### Finding the biaxial strain in the (001) plane at which NiIrSiGe (Pm) reaches a chosen mean nearest-neighbour distance

Calculations with rev-vdW-DF2 in VASP 6.6.1 are used to find out which biaxial strain in the (001) plane brings the mean nearest-neighbour distance of NiIrSiGe (Pm) to 2.363 Å, to within 0.001 Å. Calculations can only be carried out at the following settings: -2.25, -1.5, -0.75 and 0 %.

Starting at 0 %, the calculated value is 2.367 Å. At this stage the value is too high. Since stretching a crystal usually moves its atoms apart, the search moved to -0.75 %, and the calculation there gave 2.363 Å. This result is close enough to the target of 2.363 Å, and the search stops after two runs.